Search among crystals of three elements for a crystal with the wanted minimum direct gap

The goal is a minimum direct gap of 1.604 eV, with a tolerance of 0.200 eV. We go through 10 crystals of three elements one at a time and calculate the minimum direct gap with r2SCAN in the unnamed plane-wave code. From earlier calculations, the volume per atom of every candidate is already known:

| candidate | structure | volume per atom (Å³) |
|---|---|---|
| Hf3PbO8 | Immm | 12.9 |
| AlGa3Sb4 | Amm2 | 29.0 |
| Li3SbO4 | I4/mmm | 9.1 |
| Al4GaN5 | I-4 | 10.6 |
| ZrHfO4 | I-4m2 | 14.2 |
| AgInTe2 | I-42d | 34.1 |
| MgHfN2 | I4_1/amd | 11.2 |
| GaHO2 | Pnma | 8.2 |
| Ba3Sc2O6 | I4/mmm | 16.8 |
| Cd5Se2S3 | R3m | 26.7 |

The choice follows a trend in earlier results for crystals of three elements: where the volume per atom is larger, the minimum direct gap is mostly smaller.

For the first candidate, AgInTe2, the calculation yields a minimum direct gap of 0.548 eV. Since the value is too low, the next choice is AlGa3Sb4, with a smaller volume per atom of 29.0 Å³. The calculation returns 0.560 eV. Too low, so we turn to Ba3Sc2O6, whose volume per atom of 16.8 Å³ is smaller. It gives 2.407 eV. Since the value is too high, the next choice is Cd5Se2S3, with a larger volume per atom of 26.7 Å³. The calculation returns 1.157 eV. No untried candidate has volume per atom between 16.8 Å³ and 26.7 Å³, which is where the results and the search rule place the wanted crystal. The search therefore ends here. The closest value comes from Cd5Se2S3, with 1.157 eV.